Target volume per atom of ZnPbTeS (P4/mmm): search over the pressure

The volume per atom of ZnPbTeS (P4/mmm) is to be brought to 25.7 Å³, within 0.1 Å³, by choosing the pressure. Calculations use r2SCAN in VASP. Only the settings 0, 0.5, 1 and 1.5 GPa are available for calculation.

The first run, at 1.5 GPa, gives 25.0 Å³. The last result was too low. The relevant physical fact is that pressure lowers the volume per atom. Accordingly, 1 GPa was chosen next. This run gave 25.2 Å³. The last two runs, joined by a straight line, point to about -0.25 GPa. The closest available setting, 0 GPa, gives 25.7 Å³. The target is met within the tolerance. The search ends with this run.